The search covers 13 films that contain zinc. The target is an ionisation energy of 5.62 eV with a tolerance of 0.09 eV, and each candidate is calculated singly with PBEsol in VASP. The band gap of every candidate is known from earlier calculations. The following table collects these values.

| candidate | crystal structure | film | band gap (eV) |
|---|---|---|---|
| MgZnCdTe3(10-10) | P6_3mc | 7.7 Å | 1.7 |
| Mg2Zn3Se2S3(11-20) | R3m | 3.9 Å | 2.9 |
| Zn2Cd3Se2S3(11-20) | R3m | 6.1 Å | 1.8 |
| ZnCd2Te3(100) | I-4m2 | 4.5 Å | 2.0 |
| ZnWO4(001) | P2/c | 4.9 Å | 3.9 |
| V2Zn2O7(110) | C2/m | 5.0 Å | 2.4 |
| CaZn2SbAs(11-20) | P3m1 | 8.5 Å | 0.7 |
| ZnGeN2(010) | Pna2_1 | 6.4 Å | 1.6 |
| ZnCdHgS3(11-20) | P3m1 | 6.0 Å | 1.6 |
| ZnSiN2(100) | Pna2_1 | 5.2 Å | 2.3 |
| ZnCdO2(11-20) | P3m1 | 13.5 Å | 0.5 |
| MgZn5O6(100) | C2 | 4.8 Å | 1.8 |
| Zn3CdHgSe5(100) | Imm2 | 4.1 Å | 1.7 |

The choice among candidates rests on a trend seen earlier for films that contain zinc. There, a higher ionisation energy mostly accompanies a larger band gap.

The calculation begins with CaZn2SbAs(11-20) and yields 4.11 eV.

Since the result is too low, a candidate with a larger band gap is chosen. ZnCd2Te3(100) has a band gap of 2.0 eV and gives 5.30 eV.

Drawing a straight line through the two latest results gives a band gap of roughly 2.3 eV. Among those left, ZnSiN2(100) lies nearest, at 2.3 eV. It yields 5.61 eV.

This crystal is therefore the one sought, and the search ends.